This entry searches 10 crystals that contain titanium for a minimum direct gap of 2.48 eV within 0.08 eV, calculating one candidate at a time by r2SCAN in the unnamed plane-wave code.

I list the formation energy of each candidate as found in earlier calculations.

| candidate | structure | formation energy (eV/atom) |
|---|---|---|
| ZrTiCo2Sb2 | P-4m2 | -0.71 |
| HfTiPb2O6 | Fm-3m | -2.63 |
| TiZnSeC | R3m | -0.14 |
| ZrTiO4 | Cmmm | -3.46 |
| K2TiF6 | P-3m1 | -3.53 |
| BaTi2PbO6 | Amm2 | -2.97 |
| TiGeO4 | I-4m2 | -2.52 |
| NaLaTi2O6 | P4/mmm | -3.33 |
| ZrTiGe2O6 | Pmm2 | -2.35 |
| CaTiO3 | P4mm | -3.40 |

Among crystals that contain titanium, a higher formation energy has mostly gone with a smaller minimum direct gap in earlier results. I let this guide which candidate to try. The first candidate is NaLaTi2O6, and its minimum direct gap comes out as 2.62 eV. To bring the value down I take BaTi2PbO6, whose formation energy of -2.97 eV/atom is higher. It yields 2.96 eV. The result for BaTi2PbO6 moved away from the target, against the rule of thumb, so formation energy is not all that counts. I continue the search. Since the result lies above the target, I choose a candidate with a higher formation energy. It is TiGeO4 (-2.52 eV/atom), and the result is 3.06 eV. Contrary to the rule of thumb, TiGeO4 lands further from the target. The formation energy evidently does not decide everything, and the search goes on. To bring the value down I take ZrTiGe2O6, whose formation energy of -2.35 eV/atom is higher. It yields 2.47 eV. This is the crystal I was looking for.